Among 15 aluminium-doped crystals, a crystal with a substitution energy of -1.0 eV, within 0.2 eV, was sought. Candidates were calculated one after another with r2SCAN+D3(BJ)-ATM in the unnamed plane-wave code.

Before the search, the change in volume per atom of every candidate was available from earlier work, and these values were tabulated as follows.

```
candidate   crystal structure                      defect  change in volume (%)
CdCN2                    R-3m  Al-doped, cell of 64 atoms                  1.39
In4CdP4S                  R3m  Al-doped, cell of 40 atoms                 -1.19
CuGe2As3                   Cc  Al-doped, cell of 36 atoms                 -0.35
BeSnAsP                    Cc  Al-doped, cell of 32 atoms                  1.81
HfB2                   P6/mmm  Al-doped, cell of 54 atoms                  2.08
Si3Ge2C                    Cm  Al-doped, cell of 36 atoms                  0.18
In5AgSe4S4              P-42m  Al-doped, cell of 28 atoms                 -1.66
Sb2AsS2                  C2/m  Al-doped, cell of 30 atoms                 -0.64
ZnCu2SiSe4                I-4  Al-doped, cell of 32 atoms                  1.07
Ga2Mo2C              P6_3/mmc  Al-doped, cell of 40 atoms                 -0.01
ScZnInO4                  R3m  Al-doped, cell of 28 atoms                 -2.99
La2MgGeO6                 R-3  Al-doped, cell of 40 atoms                 -0.24
SrGa2Au2                 Cmme  Al-doped, cell of 30 atoms                 -0.20
Sn4As3P                 Pm-3m  Al-doped, cell of 32 atoms                 -1.58
WSiC2                    P3m1  Al-doped, cell of 48 atoms                  0.64
```

For aluminium-doped crystals, a larger change in volume per atom had mostly coincided with a higher substitution energy in earlier results, so candidates were selected with this in mind.

First, Al-doped BeSnAsP was calculated, with a result of 0.5 eV. As the result lay above the target, Al-doped WSiC2 was taken next for its smaller change in volume per atom of 0.64 %, and it gave 0.0 eV. A straight line through the last two results placed the target at a change in volume per atom of about -1.70 %. Of the remaining candidates, Al-doped In5AgSe4S4 came nearest, with -1.66 %, and gave -0.9 eV. This was the crystal that had been sought, and the search ended there.